The longitudinal speed of sound across crystals that contain antimony: looking for a given value

Among 11 crystals that contain antimony, one with a longitudinal speed of sound of 3.71 km/s is wanted. Results within 0.07 km/s count as a match. The longitudinal speed of sound comes from MACE-MPA-0 calculations in MACE, done for one candidate after another. The table below lists the mean nearest-neighbour distance of each candidate. These values come from earlier calculations.

| candidate | structure | mean nearest-neighbour distance (Å) |
|---|---|---|
| La2AgIrSb2 | R3m | 2.799 |
| EuPdSb | P6_3/mmc | 2.896 |
| Ga3SbP2 | Imm2 | 2.428 |
| Al4SbAs2P | R3m | 2.458 |
| AlIn2BSb4 | P-4m2 | 2.623 |
| InSb | zinc blende | 2.863 |
| In3SbP2 | Imm2 | 2.620 |
| GaIn2Sb3 | Cm | 2.763 |
| Al4GaSb2As3 | I-4m2 | 2.538 |
| TiOsSb | P31m | 2.603 |
| GaIn2Sb3 | Pm | 2.764 |

Earlier results for crystals that contain antimony show a trend. Those with a larger mean nearest-neighbour distance mostly have a lower longitudinal speed of sound. We use this to guide the choice.

I started with TiOsSb. The calculation gives 4.20 km/s.

Since the value is too high, the search moves to a larger mean nearest-neighbour distance. The next candidate is GaIn2Sb3 (Cm), with 2.763 Å. It gives 3.59 km/s.

Since the value is too low, the search moves to a smaller mean nearest-neighbour distance. The next candidate is AlIn2BSb4, with 2.623 Å. It gives 3.75 km/s.

The result lies within the tolerance. This crystal is the answer, found after three runs.